We want the share of Hf replaced by Ti at which the volume per atom of HfS2 (CdI2 type) reaches 20.57 Å³, within 0.20 Å³. PBE+D3(BJ) calculations in VASP answer this. Our data set gives results at 0, 25, 50, 75 and 100 % only.

At 100 % the calculation gives 17.88 Å³.

With the first run placed at the extreme end of the range and its result too low, the search could only move in one direction. 75 % was therefore tried next, giving 18.84 Å³.

We draw a straight line through the last two results. It hits the target near 30 %. We run at 25 %, the closest setting, and get 20.66 Å³.

Target met: 25 % yields 20.66 Å³. This takes three runs.